Among 10 films with (11-20) faces, we look for an ionisation energy of 3.549 eV, give or take 0.080 eV. The candidates are calculated one after another using optB88-vdW in CP2K 2026.2. Structural relaxation was done in a separate step with r2SCAN, ahead of these calculations.

From earlier calculations we already know the band gap of each candidate:

| candidate | crystal structure | film | band gap (eV) |
|---|---|---|---|
| TaSiC2(11-20) | R3m | 6.4 Å | 0.23 |
| Sc3AlN4(11-20) | R-3m | 6.2 Å | 1.22 |
| NaSbO3(11-20) | R-3 | 10.7 Å | 2.11 |
| Pb2TeS(11-20) | R-3m | 4.4 Å | 1.47 |
| Al2GaAsP2(11-20) | P3m1 | 3.9 Å | 2.14 |
| GaInAs2(11-20) | R3m | 6.2 Å | 0.41 |
| Sr2Au2AsP(11-20) | P-6m2 | 8.8 Å | 0.42 |
| Al4PN3(11-20) | P3m1 | 4.9 Å | 1.52 |
| BaAgAs(11-20) | P6_3/mmc | 4.5 Å | 0.74 |
| Al3In2P5(11-20) | R3m | 8.0 Å | 1.51 |

We let earlier results for films with (11-20) faces guide the choice. In those, the ones with a larger band gap mostly have a higher ionisation energy.

1. For Sc3AlN4(11-20), the first candidate, we obtain 4.044 eV.
2. Since the result is above the target, we pick a crystal with a smaller band gap, namely BaAgAs(11-20) (0.74 eV). It gives 3.580 eV.

That lies close enough to 3.549 eV, so this is the crystal the search was meant to find.